## Finding the biaxial strain in the (010) plane at which MgSiO3 (P2_1/c) reaches a target mean nearest-neighbour distance

At which biaxial strain in the (010) plane does the mean nearest-neighbour distance of MgSiO3 (P2_1/c) reach 1.6923 Å, within 0.0006 Å? This section answers the question with r2SCAN calculations in the unnamed code. Calculations are available only at -1.6, -0.8, 0, +0.8 and +1.6 %.

The first run, at +1.6 %, gives 1.6978 Å. It is known that stretching a crystal usually moves its atoms apart. Given a result that is too high, the search continued with +0.8 %, which gave 1.6951 Å. A straight line through the previous two results crosses the target at about -0.03 %. Taking the nearest available setting, 0 %, yields 1.6922 Å. This meets the target 1.6923 Å within the tolerance, and no further run is needed.